Let me now determine at which biaxial strain in the (010) plane the in-plane stress of HfTa2V2C5 (Immm) equals 5.91 GPa to within 1.00 GPa. I calculate it with PBEsol, running GPAW. I can only run the calculation at -1.6, -0.8, +0.8 and +1.6 %, so I will restrict the search to these settings.

At −0.8 % I obtain −6.46 GPa.

The value so far is too low. Since more stretching needs more tensile stress, I move to +0.8 %, which gives 5.80 GPa. That is within the tolerance, so I stop here.